Here we search 11 crystals of space group Cm for one with a density of 7.9 g/cm³, accepting a deviation of 0.2 g/cm³. The calculations, made one candidate at a time, use PET-OMat-S in UPET.

The table below gives the mean atomic mass of each candidate, which is known in advance.

| candidate | mean atomic mass (u) |
|---|---|
| AlIn5Sb6 | 110.97 |
| TaMo3CN | 82.47 |
| AlGaIn2AsN3 | 55.41 |
| Si3GeC2 | 30.15 |
| Nb3VC2N2 | 47.71 |
| Al6Ni3PtRu2 | 61.27 |
| BiSb3Te4Se2 | 124.26 |
| ScAlInN3 | 38.13 |
| MgCd2Co3O6 | 43.49 |
| Ta3Nb3AsP5 | 87.61 |
| Al6Pt6W | 116.63 |

For crystals of space group Cm, earlier results suggest a simple rule: where the mean atomic mass is higher, the density is mostly higher as well. We let this rule guide the search.

The first candidate is Si3GeC2, with a calculated density of 3.8 g/cm³.

This is too low, so we next choose a crystal with a higher mean atomic mass: TaMo3CN, whose mean atomic mass is 82.47 u. It gives 10.8 g/cm³.

If we draw a straight line through the last two results, we expect the target near a mean atomic mass of 60.79 u. The closest remaining crystal is Al6Ni3PtRu2 (61.27 u), which yields 7.8 g/cm³.

This is the crystal we were looking for, and the search ends here after three runs.